At which pressure does LiNbO2 (P6_3/mmc) reach a density of 6.09 g/cm³, within 0.03 g/cm³? This is answered with PBEsol calculations in Quantum ESPRESSO 7.5. Only the settings 0, 4, 8 and 16 GPa are available for calculation.

At 0 GPa, the first run yields 5.82 g/cm³. The last result was too low. The relevant physical fact is that pressure raises the density. Accordingly, 8 GPa was chosen next. This run gave 6.09 g/cm³. The deviation from 6.09 g/cm³ is within the tolerance. In total, the search took two runs.